Adjustment of pressure to meet a lattice parameter c specification for KLiH2S2 (P-4m2)

This memo reports a search for the pressure at which KLiH2S2 (P-4m2) has a lattice parameter c of 3.47 Å, to within 0.03 Å. All runs use PET-OMAD-S in UPET. Only the following settings can be checked: 0, 4, 8 and 12 GPa.

First, at 0 GPa: 3.79 Å.

At this stage the value is too high. Given that pressure usually shortens the lattice parameters, 4 GPa is the setting to try. It returns 3.49 Å. The result meets the target (3.47 Å) within tolerance. Search complete.